Matching a chosen formation energy among crystals of space group I-4m2: a worked exercise

Exercise: search 12 crystals of space group I-4m2 for a formation energy of −0.2845 eV/atom. The tolerance is 0.0500 eV/atom. We calculate one candidate at a time with PBEsol in VASP 6.6.1.

Earlier calculations give the volume per atom of each candidate. The table below lists these values.

```json
[
  {"candidate": "BeCd2Se3", "volume per atom (Å³)": 24.0},
  {"candidate": "Ti2V2CN", "volume per atom (Å³)": 11.7},
  {"candidate": "Mg2HgTe3", "volume per atom (Å³)": 33.8},
  {"candidate": "SrNiWAs2", "volume per atom (Å³)": 19.6},
  {"candidate": "Ta4CN2", "volume per atom (Å³)": 11.8},
  {"candidate": "InPbBiTe4", "volume per atom (Å³)": 34.2},
  {"candidate": "TiBN2Cl", "volume per atom (Å³)": 11.8},
  {"candidate": "KLiZnTe2", "volume per atom (Å³)": 27.7},
  {"candidate": "Cd2HgTe3", "volume per atom (Å³)": 34.4},
  {"candidate": "Sr4MgZr3O10", "volume per atom (Å³)": 16.9},
  {"candidate": "MgHg4Te5", "volume per atom (Å³)": 34.4},
  {"candidate": "GeO2", "volume per atom (Å³)": 17.4}
]
```

For crystals of space group I-4m2, earlier results link the volume per atom to the formation energy. A larger volume per atom mostly comes with a higher formation energy. The search follows this trend.

1. A first calculation for Sr4MgZr3O10 yields a formation energy of −2.9593 eV/atom.
2. Too low. Next comes Cd2HgTe3, with a larger volume per atom of 34.4 Å³. It yields −0.2985 eV/atom.

The crystal Cd2HgTe3 satisfies the target of −0.2845 eV/atom with −0.2985 eV/atom. The search used two runs.